Which of 8 crystals with the Heusler structure that contain silicon had an elastic constant C12 of 188 GPa, to within 2 GPa, was determined by calculating one candidate at a time with MACE-MPA-0 in MACE. Before the search, the formation energy of each candidate was known from earlier calculations. The values were these.

| candidate | formation energy (eV/atom) |
|---|---|
| FeNi2Si | -0.24 |
| FeCo2Si | -0.35 |
| MnCo2Si | -0.45 |
| MnW2Si | 0.09 |
| VMn2Si | -0.55 |
| MnMo2Si | -0.15 |
| Ni2RuSi | -0.02 |
| V2MnSi | -0.28 |

In earlier results for crystals with the Heusler structure that contain silicon, those with a higher formation energy had mostly shown a higher elastic constant C12. The candidates were selected on this basis. The first candidate, MnMo2Si, gave an elastic constant C12 of 201 GPa. The value lay above the target. FeNi2Si, with a lower formation energy of -0.24 eV/atom, was calculated next and gave 187 GPa. This crystal was the one sought, and no further candidates were examined.